Determination of the biaxial strain in the (001) plane yielding a specified mean nearest-neighbour distance for RuO2 (rutile)

A mean nearest-neighbour distance of 1.925 Å, within 0.002 Å, was sought for RuO2 (rutile) by varying the biaxial strain in the (001) plane. All runs were performed with r2SCAN in the unnamed plane-wave code. Only the values -2.25, -1.5, -0.75 and 0 % can be sampled in the calculations.

At 0 %, the first calculation yielded 1.935 Å. The result up to this point was too high. This, together with the fact that stretching a crystal usually moves its atoms apart, led to -0.75 % being calculated next, and 1.925 Å was obtained. This lies within the tolerance, and the search was ended after two runs.